A density to order: picking from crystals that contain sulfur

The search covers 15 crystals that contain sulfur, looking for one with a density of 6.76 g/cm³, within 0.20 g/cm³. Each candidate is calculated separately with PBEsol in the unnamed plane-wave code.

The mean atomic mass of every candidate is already known and listed below.

| candidate | mean atomic mass (u) |
|---|---|
| KInS2 (I4/mcm) | 55 |
| MgBe4Se4S (Imm2) | 41 |
| GaCd2AgS4 (I-42m) | 66 |
| InS (wurtzite) | 73 |
| Al2Ag2SeS3 (C2) | 56 |
| ZnHg2SeS2 (P1) | 102 |
| Hg2TeS (R-3m) | 140 |
| Hg4Te3S (Pmm2) | 152 |
| MgCd3Se2S2 (Cmm2) | 73 |
| GeSnS4 (P-42_1m) | 53 |
| Cd2Cu4Sn2Te7S (Cm) | 103 |
| Cd2SeS (P4/nmm) | 84 |
| Pb3Te2S (Cmcm) | 151 |
| Ag10P2S8ICl3 (Cm) | 68 |
| CuAg2Se2C3SN3 (Cm) | 46 |

Within crystals that contain sulfur, earlier results link a higher mean atomic mass to a higher density in most cases. That link steers the choice. Calculated first, Ag10P2S8ICl3 yields a density of 5.35 g/cm³. The result lies below the target. We move to a crystal with a higher mean atomic mass, ZnHg2SeS2 (102 u), and get 6.99 g/cm³. The value is above the target, so the next choice is Cd2SeS, with a lower mean atomic mass of 84 u, and it gives 6.64 g/cm³. That is close enough to the target to end the search, after three runs, with this crystal.